### Searching crystals of space group Pnma for a target density

To find which of 11 crystals of space group Pnma reaches a density of 12.97 g/cm³ within 0.30 g/cm³, calculations with LDA in VASP are made candidate by candidate.

Listed below is the mean atomic mass of every candidate, which is known in advance.

```
candidate  mean atomic mass (u)
SnS                       75.38
Sb2S3                     67.94
MgNiGe                    51.88
SrHfO3                    62.82
ZrP2                      51.06
SnSe                      98.84
GeSe                      75.80
BaH2                      46.45
GaAu                     133.35
PtGe                     133.86
NiSi                      43.39
```

Since earlier results for crystals of space group Pnma show a higher mean atomic mass mostly going with a higher density, the candidates are chosen accordingly.

The search starts with Sb2S3, which gives 4.97 g/cm³. The value falls short, so the choice falls on a higher mean atomic mass: PtGe (133.86 u) yields 13.97 g/cm³. On a straight line through the two latest results, the target lies near a mean atomic mass of 126.54 u. Among the remaining candidates, GaAu (133.35 u) is closest and yields 13.08 g/cm³. The crystal thus meets the target within the tolerance, and the search ended.